# Finding the strain along [111] under uniaxial stress at which BaZrO3 (cubic perovskite) reaches a set volume per atom

The task is to find the strain along [111] under uniaxial stress at which BaZrO3 (cubic perovskite) has a volume per atom of 15.526 Å³, within 0.020 Å³. The runs use RPBE in VASP 6.6.1. Results can be obtained for -2, -1, 0 and +1 %, and for no other settings.

The first run, at 0 %, gives 15.560 Å³.

Known from physics: stretching a crystal usually gives it more volume. With the current value too high, the search moves to -1 % and obtains 15.482 Å³.

The target of 15.526 Å³ lies between the results for -1 % and 0 %, which are neighbouring settings, but neither result is within the tolerance. The closest is 0 %, with 15.560 Å³. A straight line between the two results reaches the target at about -0.4 %.